The task is to find the shear strain between [1-100] and [0001] for which the mean nearest-neighbour distance of GeSn2Te3 (P-3m1) equals 3.024 Å, allowing 0.002 Å. Runs are done with PBEsol in VASP. We are restricted to 0, +1.2, +2.4 and +3.6 %. Any other setting cannot be run.

The first calculation, at 0 %, comes out at 3.057 Å.

An end setting was used first and its value is too high. Only one side is left to search, and +2.4 % comes next, with 3.024 Å.

Inside the tolerance, so search finished. Total: two runs.